For AuPt (P4/mmm), the density is to be brought to 19.994 g/cm³, within 0.008 g/cm³, by choice of biaxial strain in the (110) plane. Each run is a calculation with r2SCAN+rVV10 in VASP 6.6.1. The set of settings for which results can be obtained is limited to -1, -0.5, 0, +0.5 and +1 %.

A first calculation at -1 % returns 20.152 g/cm³. The last result is too high, and stretching a crystal usually lowers its density. Accordingly, -0.5 % is tried next. It yields 20.107 g/cm³. The step was in the right direction but too small. At 0 %, further along, the value is 20.068 g/cm³. Fitting a straight line to the last two runs gives roughly +0.95 %. The closest setting is +1 %, where the value is 19.991 g/cm³. This meets the target 19.994 g/cm³ within the tolerance. The search ends, having taken four runs.